This part of the report searches for the share of O replaced by S that gives ZrTi3O8 (Cm) a lattice parameter b of 3.82 Å, within 0.05 Å, based on calculations with PBEsol in VASP 6.6.1. Only the settings 0, 12.5, 87.5 and 100 % were available for the runs.

The search begins at 87.5 %, where the result is 4.79 Å.

The result is above the target, but with only one run it is not clear in which direction to change the setting, so I ran a second calculation at 0 %, giving 3.84 Å.

This value is sufficiently close to the target, and so no further runs were needed.